# The density of TiMoCN (P3m1) as a function of the strain along [1-100] under uniaxial stress

The question here is at which strain along [1-100] under uniaxial stress the density of TiMoCN (P3m1) comes to 6.816 g/cm³, to within 0.004 g/cm³. Calculations with PBE in Quantum ESPRESSO 7.5 are used to find it. Only the following settings can be computed: -1, -0.5, 0, +0.5 and +1 %.

A first run at 0 % gives a value of 6.857 g/cm³. The result is too high. Physics helps with the next choice here: stretching a crystal usually lowers its density. Following this, we move to +1 %, which gives 6.816 g/cm³. This value is close enough to the target, so the search is finished.